We want to find, among 9 sheets that contain molybdenum, a crystal whose ionisation energy is 5.09 eV, allowing 0.06 eV. The ionisation energy is calculated for one candidate after another with r2SCAN in VASP. The crystal structures were relaxed beforehand with PBE+D3(BJ). Before choosing, we list the band gap of each candidate, which earlier calculations have already provided.

```
candidate	form	band gap (eV)
MoS2	turned 180°, S over S	1.65
WMo3S8	single layer	1.91
WMoSe2S2	single layer	1.80
MoSeS	single layer	1.78
Mo2SeS3	2 layers	1.35
WMoO4	2 layers	1.05
CdMoTeO6	single layer	3.55
MoSe2	turned 180°, Se over Mo	1.23
WMoTeSe3	2 layers	1.00
```

For sheets that contain molybdenum, earlier results suggest that where the band gap is larger, the ionisation energy is mostly higher as well. That points us toward the next candidate.

We start with CdMoTeO6, which gives 8.39 eV. Since the value is too high, we pick a candidate with a smaller band gap. That is WMoO4, at 1.05 eV, which yields 6.69 eV. We are above the target, so we move to a smaller band gap and take WMoTeSe3 (1.00 eV). The result is 4.64 eV. After three runs, the search ends without a match. Going by the results so far and the rule we used to guide the search, the crystal we want should have a band gap between 1.00 eV and 1.05 eV. None of the untried candidates lies in that interval. The closest result was that of WMoTeSe3, at 4.64 eV.